The question is which biaxial strain in the (0001) plane gives BN (P6_3/mmc) a band gap of 5.74 eV, with a tolerance of 0.02 eV. PBE0@PBE calculations in GPAW 26.7.0 settle it. The calculations start from structures already relaxed with rev-vdW-DF2. The available settings are -2.4, -1.2, 0, +1.2 and +2.4 %. No other setting can be run.

The search begins at +2.4 %, with a result of 5.32 eV.

The search began at the limit of the available settings, and the result there was too low. With only one direction left open, the next run took 0 % and returned 5.53 eV.

The last two runs, joined by a straight line, point to about −2.4 %. At −2.4 %, the nearest available setting, the result is 5.74 eV.

This is within the tolerance. The search is complete after three runs.